The task is to find the pressure that brings the mean nearest-neighbour distance of Zr2SN2 (P6_3/mmc) to 2.242 Å, within 0.001 Å, using PBEsol in SIESTA. Here the choice is fixed in advance: a run is possible at 0, 1.5, 3 and 4.5 GPa and at no other setting.

We start at 0 GPa and get 2.259 Å.

So far the result is too high. We know that pressure usually brings the atoms closer together. That points us to 1.5 GPa, which comes out at 2.253 Å.

Put a straight line through the last two results and it crosses the target around 4.3 GPa. The closest setting on offer is 4.5 GPa, which gives 2.242 Å.

That is within the tolerance, so we stop.